Among 10 films with (100) faces that contain fluorine, we look for an electron affinity of 2.02 eV, give or take 0.03 eV. The candidates are calculated one after another using HSE06 in VASP. The crystal structures were relaxed beforehand with PBEsol. Here is the band gap of each candidate, as found in earlier calculations.

| candidate | crystal structure | film | band gap (eV) |
|---|---|---|---|
| LaTeF(100) | P4/nmm | 4.3 Å | 2.907 |
| Sr2Zn2BiAsF2(100) | – | 8 Å, Bi at the surface | 0.707 |
| Sr2Zn2AsPF2(100) | – | 8 Å, P at the surface | 1.831 |
| BaIF(100) | P4/nmm | 4.6 Å | 5.101 |
| Cs2IF(100) | P4/mbm | 4.4 Å | 3.269 |
| Cs3H3Br2F4(100) | – | 9 Å, Br at the surface | 5.289 |
| BaCdAsF(100) | P4/nmm | 6.6 Å | 1.226 |
| SrZnAsF(100) | – | 8 Å, As at the surface | 1.755 |
| Sr2Zn2SbAsF2(100) | – | 8 Å, Sb at the surface | 1.125 |
| BaZnAsF(100) | P4/nmm | 8.4 Å | 1.781 |

For films with (100) faces that contain fluorine, earlier results suggest a simple guide: a larger band gap usually comes with a smaller electron affinity.

The search begins with Sr2Zn2AsPF2(100), which gives 2.16 eV. We need to come down, so we try a larger band gap: LaTeF(100) at 2.907 eV, which gives 2.99 eV. This time the rule of thumb fails: LaTeF(100) takes us further from the target, which shows that the band gap alone does not decide the outcome. We continue. Since the result is above the target, we pick a crystal with a larger band gap, namely Cs3H3Br2F4(100) (5.289 eV). It gives 1.84 eV. A straight line through the last two results puts the target at a band gap of about 4.916 eV. Of the crystals left, BaIF(100) comes nearest, at 5.101 eV, and gives 2.01 eV. That lies close enough to 2.02 eV, so this is the crystal the search was meant to find.